The share of N replaced by As that gives AlN (wurtzite) a chosen Young's modulus

The target is a Young's modulus of 124 GPa for AlN (wurtzite), within 6 GPa. The setting to vary is share of N replaced by As. Each run uses r2SCAN in VASP. The settings at which a calculation may be performed are restricted to 0, 16.7, 66.7, 83.3 and 100 %.

Start at 66.7 %. The result is 151 GPa. The value is above the target. The direction is not yet known. A second run at 83.3 % gives 127 GPa. The target is met within the tolerance. That ends the search after two runs.